We search for the share of Al replaced by Ga that sets the band gap of Al3InO6 (R3) to 5.02 eV within 0.08 eV. Each run uses HSE06 in the unnamed plane-wave code. All structures had been relaxed with PBEsol before these calculations. Calculations are available only at 0, 33.3, 66.7 and 100 %.

We start at 0 %. This gives 5.47 eV.

At the edge of the available range, the first setting gives a value above the target. The search is thus restricted to one side. Setting 33.3 % is tried next and yields 4.97 eV.

The search is complete after two runs, as this result lies within the tolerance.

The exact value 5.02 eV corresponds to roughly 30.0 %, by interpolation between the runs.